### Tuning the density of Th2Cu (I4/mcm) by share of Cu replaced by Cd

This section finds the share of Cu replaced by Cd at which the density of Th2Cu (I4/mcm) comes to 11.227 g/cm³, within 0.040 g/cm³, using calculations with PBEsol in the unnamed code. Calculations are available only at 0, 25, 50, 75 and 100 %.

The first run, at 0 %, gives 12.009 g/cm³. The search began at the end of the range of settings, where the result came out too high. This leaves settings on one side only. With 25 % the calculation gives 11.806 g/cm³. Drawing a straight line through the last two results puts the target near 96 %. The run is made at 100 %, the nearest available setting, and gives 11.239 g/cm³. Since the value is now within the tolerance, no further runs are needed. The search took three runs in all.